We want to know at which pressure the volume per atom of Ga4GeO8 (C2/m) comes to 10.791 Å³, allowing 0.050 Å³ either way. BLYP calculations in SIESTA will tell us. You can only run the calculation at the following settings: 0, 3, 6 and 12 GPa.

Starting at 0 GPa, we obtain 11.866 Å³. The current value is too high. We know that pressure lowers the volume per atom. That points to 3 GPa as the next setting, and it gives 11.599 Å³. Fitting a straight line through the last two runs gives about 12.1 GPa for the target. The next run is therefore at 12 GPa, the nearest available setting, and gives 10.811 Å³. This lies within the tolerance of the target, so no further runs are needed.